Finding the right share of Pd replaced by Pt for a chosen bulk modulus in ScPdSb (half-Heusler)

The aim is to find the share of Pd replaced by Pt that gives ScPdSb (half-Heusler) a bulk modulus of 124.31 GPa, within 0.80 GPa. This is worked out with a series of calculations using r2SCAN in the unnamed plane-wave code. Only 0, 25, 50, 75 and 100 % are available as settings for the runs.

The first run, at 75 %, gives 119.60 GPa. Since the result falls short and one run says nothing about the direction, we try 25 %, which gives 111.95 GPa. That step went the wrong way, so the next run is on the other side, at 100 %. It gives 123.92 GPa. With this result inside the tolerance, the search is complete after three runs.